Among 12 crystals that contain niobium, the aim is to find one with a transverse speed of sound of 2.34 km/s, within 0.07 km/s, calculating one candidate at a time with MACE-MPA-0 in MACE.

From earlier calculations, the volume per atom is available for every candidate. These values appear in the table that follows.

\begin{tabular}{lrr}
\hline
candidate & structure & volume per atom (Å³) \\
\hline
TaNb & CsCl type & 18.3 \\
TiNbCN & P4mm & 10.6 \\
Hf3NbO8 & P2/m & 12.7 \\
NbWSiC & P4/mmm & 13.4 \\
HfNb3Ge4 & Pmmn & 17.4 \\
ZrHf2NbO8 & C222 & 14.2 \\
TaNb3O8 & Pmmm & 12.2 \\
Zr5NbN6 & P-3m1 & 12.0 \\
HfNbO4 & I-4m2 & 13.8 \\
NbGaCo2 & P4/mmm & 13.2 \\
ZrTaNb5N7 & Cm & 11.3 \\
Nb3Al5 & Pmmm & 16.4 \\
\hline
\end{tabular}

As earlier results for crystals that contain niobium show, those with a larger volume per atom tend to have a lower transverse speed of sound, which serves as a guide in choosing candidates.

With TaNb as the first candidate, the result is 1.27 km/s. Next comes Nb3Al5, chosen for its smaller volume per atom of 16.4 Å³ because the last result was too low, and it yields 3.62 km/s. Linear estimation from the last two results gives a volume per atom of about 17.4 Å³. Of the remaining crystals, HfNb3Ge4, at 17.4 Å³, lies nearest, and it yields 2.33 km/s. With this result inside the tolerance, the search among crystals ends after three runs.